This search covers 11 crystals of three elements. The target is a density of 10.5 g/cm³, within 0.3 g/cm³. PBEsol calculations in VASP are run for one candidate at a time.

The following table gives the mean atomic mass of all candidates. These values were available before the search.

```
candidate     structure  mean atomic mass (u)
CoNi3Ge4             Pm                 65.69
Ti2NiMo          P4/mmm                 62.59
MgZnTe2          P6_3mc                 86.22
TaPtSi     half-Heusler                134.71
Hf3Ti2N5           Immm                 70.12
Lu4PN3            Pm-3m                 96.61
Co4Ni2Ru             Cm                 64.88
La3TaO7          C222_1                 64.52
TaMo3As4          P-6m2                 96.06
KTe2O6            Fd-3m                 43.37
SbAsO4           I4_1/a                 43.45
```

The choice of candidates follows a trend seen in earlier results for crystals of three elements. In these, a higher mean atomic mass usually comes with a higher density.

The calculation for MgZnTe2 comes first. It yields 4.7 g/cm³. The result falls short of the target. So we choose TaPtSi, whose mean atomic mass is higher at 134.71 u. Its result is 12.8 g/cm³. This is too high. A crystal with a lower mean atomic mass is next: Lu4PN3, with 96.61 u. It gives 10.7 g/cm³. The tolerance is met by this crystal. The search took three runs in total.